We calculate the band gap of 10 crystals of space group P3m1 one by one with PBEsol+D3 in SIESTA until one lands within 0.04 eV of 2.85 eV. Earlier calculations give the formation energy of each candidate, as listed below.

```
candidate   formation energy (eV/atom)
Mg2SeS                           −1.37
GaInSb2                          −0.06
GaInAs2                          −0.23
Ga4Se3S                          −0.64
ZnCdO2                           −1.28
Zn4TeS3                          −0.71
Al3SbAsP                         −0.32
Hg2SeS                           −0.22
MgCd3Se2S2                       −0.81
Zn2TeSe                          −0.34
```

Among crystals of space group P3m1, those with a higher formation energy mostly have a smaller band gap, according to earlier results. We use this to choose the next candidate.

The first calculation, for GaInSb2, returns a band gap of 0.00 eV.

The result falls short of the target. We move to a lower formation energy and take Mg2SeS (−1.37 eV/atom), which yields 2.85 eV.

That result matches the target within the tolerance, and this crystal is the one the search looks for.